Which of 12 crystals of three elements has a Sommerfeld coefficient of 1.5 mJ/(K²·mol of atoms), within 0.1 mJ/(K²·mol of atoms)? To find out, we calculate the Sommerfeld coefficient for one candidate after another with PBEsol+DMFT in w2dynamics 1.1.5 on the bands of Quantum ESPRESSO 7.5. Before these calculations, all structures were relaxed with r2SCAN. DMFT describes the paramagnet at 600 K. For each candidate, the maximum instantaneous d-shell moment is known from earlier work, and the table below summarises it.

| candidate | structure | max. instantaneous moment of a d shell (μB) |
|---|---|---|
| V3CN2 | Amm2 | 1.7 |
| Ta2Al3Ni | P6_3/mmc | 1.0 |
| Ni3PtSi8 | Pm-3m | 1.0 |
| Ni3IrSi8 | Pm-3m | 1.0 |
| Nb6AlSn | Pm-3 | 1.7 |
| In3Ru2Pb | Pmmm | 1.5 |
| Co2SiGe | P2_1 | 1.3 |
| Al3RhRu2 | Cmmm | 1.4 |
| AlGaCo2 | P4/mmm | 1.3 |
| NaTi2O4 | Imm2 | 1.3 |
| GaRu3Ge2 | P6/mmm | 1.5 |
| LiNi2Ge | Heusler | 1.0 |

Since earlier results for crystals of three elements show that those with a larger maximum instantaneous d-shell moment mostly have a larger Sommerfeld coefficient, we let the maximum instantaneous d-shell moment guide which candidate comes next.

The first candidate is Co2SiGe, and its Sommerfeld coefficient comes out as 0.6 mJ/(K²·mol of atoms). Because the result is too low, we choose In3Ru2Pb next, whose maximum instantaneous d-shell moment of 1.5 μB is larger. Its value is 1.5 mJ/(K²·mol of atoms). This crystal meets the tolerance, and the search closes after two runs.